Finding the pressure that gives ScBP2 (Amm2) the wanted lattice parameter c

I looked for the pressure at which ScBP2 (Amm2) has a lattice parameter c of 5.19 Å, within 0.01 Å. The runs used PBEsol in SIESTA. The calculations can only be done at 0, 4, 8 and 12 GPa, so those are the values to pick from.

The starting point was 0 GPa, which gave 5.39 Å. We are too high at this point. It is known that pressure usually shortens the lattice parameters. That points to 4 GPa, which gives 5.29 Å. From the last two runs, a linear estimate gives roughly 8.0 GPa. So I ran 8 GPa, the nearest setting. That gave 5.21 Å. That went the right way, but not far enough. Next was 12 GPa, further on. It gave 5.14 Å. Between 8 GPa and 12 GPa there is no other setting. The target of 5.19 Å is between their results, yet neither is within the tolerance. So I stop here. The closest is 8 GPa, at 5.21 Å. Interpolating gives about 9.1 GPa.

All runs are in the table below, first to last.

```
pressure (GPa)  c (Å)
0                5.39
4                5.29
8                5.21
12               5.14
```